A search among crystals of three elements for a specified minimum direct gap

The aim is to find, among 11 crystals of three elements, a crystal whose minimum direct gap is 0.35 eV to within 0.07 eV. Candidates are calculated one after another using AM05 in Elk. The geometries were not optimised in these runs but taken from relaxations performed with r2SCAN.

The table below gives the known mean atomic mass for every candidate.

```
candidate         structure  mean atomic mass (u)
AlAgTe2               P-4m2                    98
Al2AsP               Pmn2_1                    40
GaInP2                 P3m1                    62
Ba2SeS               P4/mmm                    96
LaSeO                  Cmce                    78
TiRuTe         half-Heusler                    92
Ge3SnO8                P2/m                    39
CsSnI3     cubic perovskite                   126
LiInO2                 R-3m                    38
RbSnI3     cubic perovskite                   117
SrTiO3     cubic perovskite                    37
```

Among crystals of three elements, a higher mean atomic mass has in earlier results mostly gone together with a smaller minimum direct gap. The search makes use of this tendency. Calculation begins with LiInO2, which gives 2.05 eV. Being too high, the last result points to a higher mean atomic mass. CsSnI3, with 126 u, is calculated next and gives 0.36 eV. Since the value is sufficiently close to the target of 0.35 eV, this is the crystal that was being looked for. The search required two runs.